Selecting a crystal by its elastic constant C12 from among crystals of the Cu3Au type

The task is to find, among 11 crystals of the Cu3Au type, a crystal with an elastic constant C12 of 217.4 GPa, within 8.0 GPa. Candidates are calculated one after another with LDA in SIESTA 5.4.2.

The table below lists the formation energy of every candidate, taken from earlier calculations.

| candidate | formation energy (eV/atom) |
|---|---|
| TiZn3 | −0.217 |
| Ni3Pt | −0.044 |
| NiPt3 | −0.054 |
| HfZn3 | −0.207 |
| NbZn3 | −0.192 |
| GaAu3 | −0.064 |
| FeNi3 | −0.068 |
| Mg3Sn | −0.187 |
| Mg3P | −0.182 |
| PdPt3 | −0.028 |
| MgAu3 | −0.419 |

Among crystals of the Cu3Au type, a higher formation energy has mostly been found together with a higher elastic constant C12 in earlier results. The search makes use of this.

The first candidate is MgAu3, and its elastic constant C12 comes out as 133.3 GPa. Too low. We move to a higher formation energy and take HfZn3, whose formation energy is −0.207 eV/atom. The result is 113.6 GPa. The result for HfZn3 moved away from the target, against the rule of thumb, so the formation energy is not all that counts. The search continues. Since the value lies below the target, NiPt3 follows, with its higher formation energy of −0.054 eV/atom. It yields 247.7 GPa. From the last two results, a linear estimate places the target near a formation energy of −0.089 eV/atom. FeNi3, with −0.068 eV/atom, is the nearest candidate left and gives 222.4 GPa. This crystal is therefore the one that was sought, and the search ends here.